For 13 crystals that contain lead, the formation energy is computed candidate by candidate with PBE in VASP 6.6.1 until one reaches -1.7659 eV/atom within 0.0900 eV/atom.

Earlier calculations give the volume per atom of each candidate:

```
candidate       structure  volume per atom (Å³)
BaAl2PbO6             R32                  11.7
Ca6SnPbO2           Fm-3m                  23.0
TaPb2AsS6            C2/m                  23.1
ZnSn2PbO6              Cm                  16.9
Sr4Hf4Pb4BiAs          P1                  29.6
Cs2GePbBr6         P4/mmm                  39.5
SiGe2Pb3             P3m1                  32.7
Zn5PbTe5Se           P3m1                  30.9
SrTiSnPbO6          F-43m                  13.2
Cs2CdPbBr6         P4/mmm                  39.2
Nd2Al5Ni3Pb4         Cmcm                  22.5
BaSn2PbO6            Pmm2                  14.5
AgPb3          Cu3Au type                  28.5
```

Previous results for crystals that contain lead establish a tendency for the formation energy to be higher where the volume per atom is larger. The search makes use of this.

For SrTiSnPbO6, the first candidate, the calculated formation energy is -2.2532 eV/atom. The value falls short of the target. BaSn2PbO6, whose volume per atom is larger at 14.5 Å³, is calculated next. It gives -1.7687 eV/atom. As this result lies within tolerance of the target value, this crystal is the one sought.